We determine, with PBE calculations in VASP, the thickness of a film with (0001) faces that brings the electron affinity of In2O3 (R-3c) to 5.141 eV within 0.040 eV. Before these calculations, all structures had been relaxed with PBEsol. The available settings are limited to 4.8, 9.7, 14.5 and 19.3 Å.

We start at 14.5 Å, which gives 5.023 eV.

The value is below the target. Since a single run gives no direction, a second run follows at 19.3 Å, with 5.122 eV. With this result inside the tolerance, the search is complete after two runs.